## A search among crystals of space group P3m1 that contain bromine for a given density of states near the Fermi level

This page tracks a search through 11 crystals of space group P3m1 that contain bromine for a density of states near the Fermi level of 0.199 states/eV per atom within 0.040 states/eV per atom, with each candidate calculated separately in VASP 6.6.1 at the PBEsol level. The table below collects the volume per atom for every candidate, taken from earlier calculations.

| candidate | volume per atom (Å³) |
|---|---|
| Zn2Hg2Sb2BrCl | 30.12 |
| MnNiAsBr | 16.96 |
| AgHgBrCl | 29.88 |
| Mn2PBr | 19.07 |
| FeNiSbBr | 17.36 |
| Ni2BrN | 13.77 |
| Cd2AsBr | 30.48 |
| Cd2BiBr | 35.11 |
| FeNiPBr | 14.26 |
| Ni2PBr | 17.11 |
| FeNiAsBr | 15.99 |

To pick candidates, we rely on what earlier results for crystals of space group P3m1 that contain bromine show: those with a larger volume per atom mostly have a lower density of states near the Fermi level. A first calculation for FeNiSbBr gives a density of states near the Fermi level of 1.288 states/eV per atom. That is too high, so a crystal with a larger volume per atom is next: Cd2BiBr, whose volume per atom is 35.11 Å³. It gives 0.193 states/eV per atom. This crystal therefore fulfils the search, which ends after two runs.